### Control of the minimum direct gap of GaPO4 (P3_121) by biaxial strain in the (0001) plane

HSE06@PBE calculations with GPAW 26.7.0 locate the biaxial strain in the (0001) plane giving GaPO4 (P3_121) a minimum direct gap of 6.36 eV (tolerance 0.01 eV). Before these calculations, each structure was relaxed with PBE. Calculations are available only at -2, -1, 0, +1 and +2 %.

A first calculation at 0 % yields 6.45 eV. Since the result is too high and a single run fixes no direction, +2 % is tried next and gives 6.36 eV. This is within tolerance, and the search ends.